# Finding the pressure that sets the mean nearest-neighbour distance of NaHF2 (R-3m)

The target is a mean nearest-neighbour distance of 1.410 Å for NaHF2 (R-3m), with a tolerance of 0.002 Å. The pressure is varied, and each setting is calculated with PBEsol in SIESTA 5.4.2. Only the values 0, 2, 4 and 6 GPa can be sampled in the calculations.

The starting point is 0 GPa. It gives 1.439 Å. The last value was too high. It is known that pressure usually brings the atoms closer together. This points to 2 GPa as the next setting. The run gave 1.423 Å. The last two runs, joined by a straight line, point to about 3.6 GPa. At 4 GPa, the nearest available setting, the result is 1.411 Å. The result is within the tolerance, so the search stops. In total we made three runs.